This entry looks for the pressure at which Ta2Si (I4/mcm) has a volume per atom of 15.34 Å³, within 0.05 Å³. The runs use PBEsol in VASP. The choice of setting is limited to 0, 4, 8, 12 and 16 GPa.

The first calculation is done at 0 GPa. It gives 15.83 Å³. So far the result is too high. Since pressure lowers the volume per atom, the search moves to 8 GPa. The value there is 15.32 Å³. The target is met at 8 GPa, where the value is 15.32 Å³. Interpolation between the runs puts an exact value of 15.34 Å³ at about 7.69 GPa.